This part of the work searches over biaxial strain in the (10-10) plane for B (R-3m) until its isotopically pure lattice thermal conductivity at 300 K matches 148 W/(m K) to within 1 W/(m K), using PBEsol calculations in VASP. We can carry out the calculations at -2.4, -1.6, -0.8 and 0 %, and at no other settings.

Starting from 0 %, we get 133 W/(m K). A value that is too low from the very end of the range narrows things down to one side. Our next run therefore used -1.6 %, and it returned 143 W/(m K). Following a straight line through the last two runs, the target should be near -2.40 %. At -2.4 %, the nearest setting available, we get 148 W/(m K). At -2.4 % we get 148 W/(m K), close enough to 148 W/(m K), and the search ends after three runs.

Below is the complete list of runs, kept in the order they were made.

| strain (%) | lattice thermal conductivity at 300 K, single isotopes (W/(m K)) |
|---|---|
| 0 | 133 |
| -1.6 | 143 |
| -2.4 | 148 |